The search runs over 9 crystals that contain aluminium. The target effective electron mass is 0.407 mₑ, within 0.050 mₑ. One candidate at a time gets an r2SCAN-L calculation in VASP.

From earlier calculations, we already know the minimum direct gap of each candidate. Here they are.

```json
[
  {"candidate": "AlGaInN3 (I4mm)", "minimum direct gap (eV)": 1.61},
  {"candidate": "AlAg2BSe4 (I-4)", "minimum direct gap (eV)": 1.64},
  {"candidate": "AlGaB2N4 (R3m)", "minimum direct gap (eV)": 3.67},
  {"candidate": "RbAlC2O6 (R-3)", "minimum direct gap (eV)": 5.14},
  {"candidate": "Na2AlBSe4 (I-4)", "minimum direct gap (eV)": 3.12},
  {"candidate": "LiAlC2O6 (R-3)", "minimum direct gap (eV)": 5.49},
  {"candidate": "Mg2AlCuS4 (I-42m)", "minimum direct gap (eV)": 2.45},
  {"candidate": "KAlC2O6 (R-3)", "minimum direct gap (eV)": 5.25},
  {"candidate": "AlAu2BSe4 (I-4)", "minimum direct gap (eV)": 0.55}
]
```

We can lean on earlier results for crystals that contain aluminium. In those, the effective electron mass is mostly larger where the minimum direct gap is larger. So we pick candidates with that in mind.

We calculate Mg2AlCuS4 first and get 0.262 mₑ. We fell short. So we pick Na2AlBSe4, which has a larger minimum direct gap of 3.12 eV. The result is 0.252 mₑ. That is a step back. Na2AlBSe4 moved away from the target, against the trend. So the minimum direct gap alone does not decide it. We fell short. So we pick AlGaB2N4, which has a larger minimum direct gap of 3.67 eV. The result is 0.431 mₑ. That result falls inside the tolerance. The search ends here with this crystal, after three runs.